We sought the biaxial strain in the (001) plane at which the minimum direct gap of KMgH3 (cubic perovskite) reaches 5.322 eV, within 0.007 eV, using r2SCAN calculations in VASP. Runs can be carried out only at -0.75, 0, +0.75 and +1.5 %, with no intermediate settings.

A first calculation at +0.75 % gives a value of 5.229 eV.
The result lies below the target. Because the direction of change is not yet known, a second run at +1.5 % was performed, which gives 5.160 eV.
A straight line through the last two runs reaches the target at about -0.26 %. The nearest available setting is 0 %, which gives 5.300 eV.
Moving in the same direction to -0.75 %, since the last step had not gone far enough, we find 5.335 eV.
Neither -0.75 % nor 0 %, which are adjacent among the available settings, brings the result within the tolerance, even though the target of 5.322 eV lies between their results. The closest is -0.75 %, with 5.335 eV. On a straight line between the two results, the target would be reached at about -0.47 %.